We sought, among 9 crystals that contain germanium, one with a band gap of 1.142 eV, within 0.100 eV. The band gap was calculated for one candidate at a time, using PBEsol in Quantum ESPRESSO 7.5. The crystal structures used here had previously been relaxed with r2SCAN.

Known values of the mean atomic mass for all candidates are given in the following table.

\begin{tabular}{lr}
\hline
candidate & mean atomic mass (u) \\
\hline
Cu2GeSe3 (Imm2) & 72.77 \\
SiGe2 (P3m1) & 57.78 \\
Hf3Ge3N8 (P-6) & 61.82 \\
Pt2SiGe (Pmc2\_1) & 122.72 \\
ZrHfSiGeO8 (P2) & 41.54 \\
SiGe3O8 (Cmmm) & 31.16 \\
SiGe3O8 (Immm) & 31.16 \\
ZnGeP2 (I-42d) & 49.99 \\
Si3Ge3PbC (R3m) & 65.17 \\
\hline
\end{tabular}

Among crystals that contain germanium, a higher mean atomic mass has mostly gone with a smaller band gap in earlier results. The search was guided by this relation. With Pt2SiGe as the first candidate, the band gap is 0.000 eV. With the value below the target, we turned to Cu2GeSe3, whose mean atomic mass is lower at 72.77 u, giving 0.000 eV. The result falls short of the target. Moving to a lower mean atomic mass, we calculated ZnGeP2 (49.99 u) and obtained 1.113 eV. With this result within the tolerance, the crystal meets the target of 1.142 eV, and no further candidates were examined.